We want the pressure at which the volume per atom of CdAg (CsCl type) comes to 17.62 Å³, give or take 0.05 Å³, and we are finding it with PBEsol in VASP. The available settings are 0, 1.5, 3 and 6 GPa, and nothing in between can be run.

We started at 6 GPa and got 17.19 Å³.

So far the result is too low. Since pressure lowers the volume per atom, we moved to 1.5 GPa next, and that gave 17.86 Å³.

The linear estimate from the two most recent runs is about 3.1 GPa, so we went to the nearest available setting, 3 GPa. That gives 17.62 Å³.

That is within the tolerance, so the search ends here after three runs.